The question addressed is which of 13 crystals that contain strontium has an elastic constant C11 of 298.15 GPa, within 9.00 GPa. The elastic constant C11 is calculated one candidate at a time with MACE-MPA-0 in MACE 0.3.16. Earlier calculations provide the formation energy of every candidate, as shown below.

```
candidate   structure  formation energy (eV/atom)
Sr2ZrRuO6      P4/mmm                       -2.62
BaSrZrTiO6      F-43m                       -3.31
BaSrHfPbO6   P4_2/mmc                       -2.66
SrO         rock salt                       -2.86
Sr2HfTiO6      P4/mmm                       -3.39
SrAg4P2          R-3m                       -0.27
SrGeN2         P4/nmm                       -0.42
Ba2SrRuS6         R-3                       -1.12
SrGeS3            R32                       -0.75
SrLi4N2      I4_1/amd                       -0.47
BaSrHfGeO6      F-43m                       -2.94
SrCaSn2O6      P4/mmm                       -2.29
SrCaHf2O6      P4/mmm                       -3.46
```

In choosing candidates, use is made of earlier results for crystals that contain strontium, in which a lower elastic constant C11 was mostly found where the formation energy was higher.

A first calculation was made for SrGeS3, giving 65.12 GPa.

Since the result was too low, SrCaHf2O6 was chosen next for its lower formation energy of -3.46 eV/atom. A value of 339.86 GPa was obtained.

A linear estimate from the last two results places the target near a formation energy of -3.05 eV/atom. The closest remaining candidate is BaSrHfGeO6, at -2.94 eV/atom, for which 276.54 GPa was obtained.

According to a straight line through the last two results, a formation energy of about -3.12 eV/atom is needed. The nearest remaining candidate, BaSrZrTiO6 (-3.31 eV/atom), gave 285.41 GPa.

The value is too low. The search moves to a lower formation energy. For Sr2HfTiO6, with -3.39 eV/atom, the result is 300.85 GPa.

With this result, the crystal sought is identified, and the search is stopped.